The question is at which share of Si replaced by Ge the lattice parameter a of Si5SnC6 (Cm) reaches 17.0879 Å, within 0.0200 Å. Calculations with GFN1-xTB in tblite provide the answer. Calculations are available only at 0, 20, 60, 80 and 100 %, so the search is confined to these settings.

The first calculation, at 80 %, gives 16.9911 Å. The value is too low, but the direction of the required change is not yet known. A calculation at 100 % gives 17.0836 Å. This lies within the tolerance, and the search ended there.